### LaZn (CsCl type): lattice parameter a against pressure

Goal: the pressure where LaZn (CsCl type)'s lattice parameter a comes to 3.53 Å, within 0.01 Å. Calculations are done with LDA in Quantum ESPRESSO 7.5. The available settings are 0, 2, 4 and 6 GPa, and no others.

The first run is at 0 GPa. It gives 3.64 Å. The current value is too high. Physics tells us that pressure usually shortens the lattice parameters. This points to 4 GPa, which gives 3.57 Å.

Draw a straight line through the last two results. It meets the target near 6.3 GPa. So the next run is at 6 GPa, which gives 3.54 Å. This is within the tolerance of the target value. We stop here after three runs.